Screening of crystals of space group P-3m1 for maximum zone-centre phonon frequency without LO shift

Which of 11 crystals of space group P-3m1 has a maximum zone-centre phonon frequency without LO shift of 589.27 cm⁻¹, within 20.00 cm⁻¹? The maximum zone-centre phonon frequency without LO shift is calculated for one candidate at a time with r2SCAN in the unnamed plane-wave code. The bulk modulus of each candidate, known from earlier calculations, is listed below.

| candidate | bulk modulus (GPa) |
|---|---|
| HfTi2C3 | 253 |
| CaAl2Ga2 | 51 |
| LaSi2Ge2 | 72 |
| YIn2N3 | 177 |
| Hf2TaC2N | 283 |
| Nb4Al2CN | 197 |
| Zr2HfN3 | 267 |
| Mg3Bi2 | 41 |
| ZnNiSn2 | 85 |
| Zr4Al2CN | 139 |
| YSc2N3 | 195 |

Candidates are selected according to a trend among crystals of space group P-3m1: earlier results show that a higher bulk modulus mostly goes with a higher maximum zone-centre phonon frequency without LO shift.

Calculation begins with CaAl2Ga2, whose maximum zone-centre phonon frequency without LO shift is 260.39 cm⁻¹.

Too low, so the search turns to a higher bulk modulus, choosing Nb4Al2CN (197 GPa), which gives 651.52 cm⁻¹.

The last two results, joined by a straight line, point to a bulk modulus near 174 GPa. Among those left, YIn2N3 at 177 GPa is closest, and it gives 580.45 cm⁻¹.

This crystal meets the criterion, and the search concludes after three runs.